# A search among crystals of four elements for a given band gap

Among 13 crystals of four elements, one with a band gap of 7.55 eV, within 0.20 eV, is sought. Calculations with WC in SIESTA are run one candidate at a time. We start from known values of the formation energy. Earlier calculations give them for all candidates, as listed below.

| candidate | structure | formation energy (eV/atom) |
|---|---|---|
| ZrWSiN | R3m | -0.65 |
| GaGeBiS4 | I-4m2 | -0.30 |
| Li2LuYF8 | I-4 | -3.87 |
| Cs2LiLuCl6 | R-3m | -2.31 |
| Ba2ZrHfO6 | P4/mmm | -3.55 |
| Sr2HfTiO6 | Amm2 | -3.49 |
| Lu2ScAlO6 | C2/m | -3.52 |
| TiCoNi2Ge4 | Pm | -0.24 |
| Ga2InCu3O6 | C2/m | -1.27 |
| Ba2LiRuO6 | Fm-3m | -2.10 |
| Li2Ta2P3Cl3 | Amm2 | -0.76 |
| ScCuNF | P3m1 | -1.58 |
| Ba2NbSnO6 | I4/m | -2.76 |

Earlier results for crystals of four elements show a trend. Those with a higher formation energy mostly have a smaller band gap. We use this to guide the choice.

Ba2LiRuO6 is the first candidate. It gives 0.00 eV. Since the value is too low, we move to a lower formation energy. The candidate is Li2LuYF8 (-3.87 eV/atom), which gives 7.56 eV. This matches the target of 7.55 eV. The search stops with this crystal.